Adjustment of biaxial strain in the (100) plane to reach the required volume per atom of Zn3CdSe2S2 (Cmm2)

At which biaxial strain in the (100) plane does the volume per atom of Zn3CdSe2S2 (Cmm2) come to 22.820 Å³, within 0.030 Å³? Calculations with SevenNet-0+D3(BJ) in SevenNet answer this. The set of permitted settings is 0, +0.8, +1.6 and +2.4 %. Runs outside this set are not possible.

At 0 %, the first result is 22.433 Å³.

Stretching a crystal usually gives it more volume. With the value too low, this points to +1.6 % as the next setting. Result: 22.807 Å³.

The target of 22.820 Å³ is met within tolerance, and the search stops here.